Tuning the entropy at 298 K of AlIr (CsCl type) by share of Ir replaced by Rh

Which share of Ir replaced by Rh gives AlIr (CsCl type) an entropy at 298 K of 26.2 J/(K·mol of atoms), within 0.1 J/(K·mol of atoms)? Runs with PBEsol in Quantum ESPRESSO settle it. Calculations are limited to the settings 0, 25, 50, 75 and 100 %.

The run at 25 % comes first and returns 26.6 J/(K·mol of atoms). Too high. With a single point the direction is unknown, so we try 75 %, which gives 25.6 J/(K·mol of atoms). The linear estimate from the last two runs is about 45 %, so the next run is at 50 %, the closest available setting: 26.1 J/(K·mol of atoms). That meets the target 26.2 J/(K·mol of atoms) within the tolerance. Search complete after three runs.